I looked for a defect formation energy of 0.813 eV, within 0.050 eV, among 8 gold vacancies. Each candidate was calculated in turn, using PBEsol in GPAW.

Below is what earlier calculations give for the maximum shift of a host atom of each candidate.

| candidate | crystal structure | defect | max. shift of a host atom (Å) |
|---|---|---|---|
| Li4Au2SiSn | R3m | Au vacancy (11-fold site), cell of 31 atoms | 0.22 |
| Ga2InAu2 | P6_3/mmc | Au vacancy, cell of 29 atoms | 0.28 |
| MnAuSn | half-Heusler | Au vacancy, cell of 23 atoms | 0.26 |
| Ba2AuPtAs2 | P-6m2 | Au vacancy, cell of 23 atoms | 0.05 |
| Ga2Au | antifluorite | Au vacancy, cell of 23 atoms | 0.19 |
| CdAu | R-3m | Au vacancy, cell of 31 atoms | 0.07 |
| In2Au | antifluorite | Au vacancy, cell of 23 atoms | 0.14 |
| YAuSn | half-Heusler | Au vacancy, cell of 23 atoms | 0.24 |

I chose by maximum shift of a host atom. In earlier results for gold vacancies, crystals with a larger maximum shift of a host atom mostly have a higher defect formation energy.

I started with the Au vacancy in MnAuSn, which gave 1.627 eV.

The value was too high, so the next candidate needed a smaller maximum shift of a host atom. The Au vacancy in In2Au has 0.14 Å. Its result was 0.532 eV.

From the last two results, a linear estimate suggests a maximum shift of a host atom of about 0.17 Å. So I ran the Au vacancy in Ga2Au, whose maximum shift of a host atom of 0.19 Å is closest. That gave 0.833 eV.

This one fits, so I stopped here.